The task is to find, among 12 films that contain nitrogen, a crystal with an electron affinity of 4.744 eV, to within 0.100 eV, calculating one candidate at a time with HSEsol in VASP. All crystal structures had been relaxed with r2SCAN before these calculations were run.

The earlier calculations give us the band gap of every candidate, as the table shows:

```
candidate         crystal structure    film  band gap (eV)
InN(10-10)                 wurtzite   9.2 Å            1.0
YWN3(001)                      C2/c  11.6 Å            2.6
Hf2N2O(100)                    C2/m  17.7 Å            3.0
YSc2InN4(100)                I4/mmm   7.0 Å            1.9
ScIn2N3(100)                 Cmc2_1  16.0 Å            2.2
Sc5GaN6(010)                   C2/m   4.7 Å            0.4
Al3AsPN(11-20)                 P3m1   7.3 Å            2.1
ZnSiN2(11-20)                  P3m1   4.6 Å            2.3
BN(10-10)                  wurtzite   6.6 Å            5.6
Sn3N4(10-10)                 P6_3/m   7.6 Å            0.4
AlBN2(11-20)                   P3m1   7.1 Å            3.7
ScAl2InN4(11-20)               P3m1   6.6 Å            2.6
```

Earlier results for films that contain nitrogen show that a larger band gap mostly goes with a smaller electron affinity, and we use that to pick the next candidate. We start with AlBN2(11-20), and its electron affinity comes out as 2.123 eV. We're below the target, so we pick InN(10-10), whose band gap of 1.0 eV is smaller. That gives 4.801 eV. So the search stops here, since this crystal is the one we were after, found after two runs.